Target: minimum direct gap of SiGe2Sn (I-42d) equal to 0.48 eV (tolerance 0.01 eV). Varied: biaxial strain in the (001) plane. Method: PBEsol, GPAW. The permitted settings are -3, -2, -1 and 0 %. No other values can be requested.

At 0 %, the first calculation yields 0.41 eV. -1 % is run second. The first run used an extreme setting and gave too low a value, which leaves only settings on one side. The value for -1 % is 0.48 eV. The result matches 0.48 eV within the tolerance. The search ends after two runs.